I searched for the thickness of a film with (110) faces that gave InSb (zinc blende) an ionisation energy of 4.693 eV within 0.009 eV, calculating each setting with MS2 in VASP 6.6.1. The structures were not relaxed in these runs, as that had already been done with r2SCAN. The calculations could only be run at 4.6, 6.9, 9.2 and 11.5 Å.

My first run was at 6.9 Å. It gave 4.715 eV. Too high, and one point was not enough to know the direction. A second run at 4.6 Å gave 4.900 eV. Wrong direction. The next run, at 9.2 Å on the other side, gave 4.693 eV. That was within the tolerance of the target, so the search stopped there.